## Which of the crystals of three elements has the wanted minimum direct gap?

Which of 14 crystals of three elements has a minimum direct gap of 1.8 eV, within 0.1 eV? We calculate the minimum direct gap with LDA in GPAW with local orbitals, one candidate at a time. PBE supplies the relaxed structures on which these calculations rest.

The table lists the mean atomic mass of each candidate, which we already know.

| candidate | structure | mean atomic mass (u) |
|---|---|---|
| GaInN2 | P3m1 | 53.1 |
| Al5InSb6 | Cm | 81.7 |
| Al5InAs6 | Cm | 58.3 |
| InBN2 | P3m1 | 38.4 |
| Ga2CdTe4 | I-4 | 108.9 |
| AlGaO3 | Pnma | 28.9 |
| Al5InP6 | Cm | 36.3 |
| Pb3TeSe2 | Immm | 151.2 |
| GaInO3 | Pnma | 46.5 |
| GaAlP2 | P3m1 | 39.7 |
| NaBeAs | P6_3/mmc | 35.6 |
| NaMgAs | P6_3/mmc | 40.7 |
| HfSiO4 | F-43m | 45.1 |
| ZnBe3O4 | Amm2 | 19.6 |

The choice follows a trend seen in earlier results for crystals of three elements. Those with a higher mean atomic mass mostly have a smaller minimum direct gap. We start with GaInN2, whose minimum direct gap comes out at 0.2 eV. The result falls short, so we pick ZnBe3O4, whose mean atomic mass is lower at 19.6 u. We obtain 3.5 eV. We fit a straight line to the last two results and read off a mean atomic mass of about 36.9 u. Next is Al5InP6, whose mean atomic mass of 36.3 u is closest. It gives 1.8 eV. This is the crystal we are looking for, so the search stops here.